# In search of the right pressure: the mean nearest-neighbour distance of Al2Cu9Ru (P-3m1)

For Al2Cu9Ru (P-3m1), I searched for the pressure that sets its mean nearest-neighbour distance to 2.4510 Å, within 0.0020 Å, using r2SCAN in VASP 6.6.1. I could only run the calculations at 0, 2.5, 5, 7.5 and 10 GPa, so the answer has to come from those settings.

I started at 0 GPa and got 2.4773 Å.

So far the value was too high. It is well established that pressure usually brings the atoms closer together, so the next setting to try was 5 GPa, and it gave 2.4519 Å. That is close enough to the target of 2.4510 Å, so the search ends after two runs.